Which biaxial strain in the (001) plane gives MgAl3 (Cmmm) a density of 2.430 g/cm³, to within 0.008 g/cm³? Runs with PBEsol in VASP settle the question. Only the settings -3, -1.5, 0, +1.5 and +3 % are available for runs.

The search begins at 0 %, which gives 2.494 g/cm³.

So far the result is too high. We know that stretching a crystal usually lowers its density. This tells us which side to search, and the next run uses +1.5 %, which gives 2.461 g/cm³.

A straight line through the last two runs reaches the target at about +2.9 %. The nearest available setting is +3 %, which gives 2.433 g/cm³.

That meets the target within the tolerance. The search ends here, after three runs.

All runs from the steps above appear in the next table, in the order in which they were made.

| strain (%) | density (g/cm³) |
|---|---|
| 0 | 2.494 |
| 1.5 | 2.461 |
| 3 | 2.433 |